The question is which of 9 crystals of space group P4/mmm has a formation energy of -2.976 eV/atom, within 0.100 eV/atom. We calculate the formation energy with r2SCAN+D3(BJ) in the unnamed code, one candidate at a time.

The table gives the mean atomic mass for each candidate, which we have already.

| candidate | mean atomic mass (u) |
|---|---|
| GaAuO2 | 74.67 |
| LaTi2AgO6 | 43.85 |
| GaAgO2 | 52.40 |
| BaSnTeO2 | 83.13 |
| TaMoC2 | 75.23 |
| InAg6Sn | 110.09 |
| SrZrTeO2 | 67.69 |
| LaTi2CuO6 | 39.42 |
| LaTi2AuO6 | 52.76 |

Earlier results for crystals of space group P4/mmm show that those with a higher mean atomic mass mostly have a higher formation energy. That gives us a way to choose the next candidate.

Let's begin with GaAgO2. Its formation energy is -0.854 eV/atom. The value is above the target, so we move to LaTi2CuO6, with its lower mean atomic mass of 39.42 u. It gives -2.935 eV/atom. That meets the target of -2.976 eV/atom within the tolerance, so this crystal is the answer. The search took two runs.